Task: among 15 crystals that contain bismuth, find one with a band gap of 1.013 eV (tolerance 0.100 eV). Method: LAK, in VASP 6.6.1, one candidate per run. All structures were first relaxed with PBEsol.

Already available for all candidates is the mean atomic mass:

| candidate | structure | mean atomic mass (u) |
|---|---|---|
| BiFeO3 | P4mm | 62.6 |
| BiAsO4 | I4_1/a | 58.0 |
| Ga2BiP | I-42d | 94.8 |
| Cs4NiPdBi4 | C2/m | 153.3 |
| TaBiSb2O10 | Amm2 | 56.7 |
| TlBiTeSe | C2/m | 155.0 |
| GeBiSbSe4 | I-4m2 | 102.8 |
| LaScAl4Bi2O12 | P-42m | 45.1 |
| AuPdBi4Sb4 | C222 | 162.6 |
| BaSrBi | I4/mmm | 144.6 |
| Pd2PtBi3 | R-3c | 172.5 |
| ScAl2BiO6 | P4_2/mcm | 40.4 |
| TlBiSe2 | R-3m | 142.8 |
| MgTiBi2O6 | R-3 | 58.6 |
| Au3Bi2Sb | P3m1 | 188.4 |

Earlier results for crystals that contain bismuth show that those with a higher mean atomic mass mostly have a smaller band gap. This guides the choice among the candidates.

First, Au3Bi2Sb. Result: 0.000 eV. Since the last result is too low, the next candidate has a lower mean atomic mass: BaSrBi, at 144.6 u, giving 0.000 eV. Below the target, so the choice moves to a lower mean atomic mass. GeBiSbSe4 (102.8 u) gives 0.000 eV. The result falls short of the target. Next: BiFeO3, whose mean atomic mass is lower (62.6 u). Result: 1.172 eV. Too high, so a crystal with a higher mean atomic mass is next: Ga2BiP, with mean atomic mass 94.8 u. It gives 0.379 eV. After five runs, the search ends without a match. The results and the search rule place the required mean atomic mass between 62.6 u and 94.8 u, and none of the untried candidates falls in that range. The nearest value obtained is BiFeO3's, 1.172 eV.